# A search of films with (001) faces that contain oxygen by band gap

Among 14 films with (001) faces that contain oxygen, I searched for one with a band gap of 3.4 eV, within 0.2 eV. The calculations used r2SCAN in VASP 6.6.1, one candidate per run.

From earlier calculations we have the mean nearest-neighbour distance for each candidate:

| candidate | crystal structure | film | mean nearest-neighbour distance (Å) |
|---|---|---|---|
| Ta2O5(001) | C2/c | 10.7 Å | 1.86 |
| Ti2NbWO8(001) | Immm | 6.8 Å | 1.91 |
| CdO(001) | rock salt | 9.4 Å | 2.36 |
| SiGeO4(001) | C2 | 19.0 Å | 1.64 |
| Sr2PdO3(001) | Immm | 19.1 Å | 2.18 |
| CaSO4(001) | Cmcm | 14.0 Å | 1.62 |
| MgTiO3(001) | C2/m | 6.4 Å | 1.91 |
| AgO(001) | P2_1/c | 8.1 Å | 2.06 |
| YNbO4(001) | P2/c | 10.5 Å | 1.94 |
| BeO(001) | P4_2/mnm | 5.4 Å | 1.55 |
| ZrTiO4(001) | P2_1 | 15.3 Å | 1.95 |
| Ag4WO4(001) | I4/mmm | 4.8 Å | 2.11 |
| Ta2ZnO6(001) | P4_2/mnm | 13.7 Å | 1.92 |
| ZrO2(001) | P2_1/c | 5.2 Å | 1.99 |

For films with (001) faces that contain oxygen, earlier results link the two properties in opposite directions. Those with a larger mean nearest-neighbour distance mostly have a smaller band gap. I picked candidates on that basis.

Sr2PdO3(001) came first. Its band gap is 0.5 eV.

This falls short. Ta2O5(001) has a smaller mean nearest-neighbour distance, 1.86 Å, so I tried it next. It gives 3.3 eV.

That matches the target of 3.4 eV. The search ends with this crystal, after two runs.